At which pressure does the mean nearest-neighbour distance of Al4C3 (R-3m) reach 1.9337 Å, within 0.0010 Å? We answer this with LDA calculations in CP2K. The choice of setting is limited to 0, 2, 4 and 8 GPa.

We start at 0 GPa. The result is 1.9413 Å. So far the value is too high. We know that pressure usually brings the atoms closer together. The search therefore moves to 2 GPa and obtains 1.9341 Å. That is close enough to 1.9337 Å. No further runs are needed.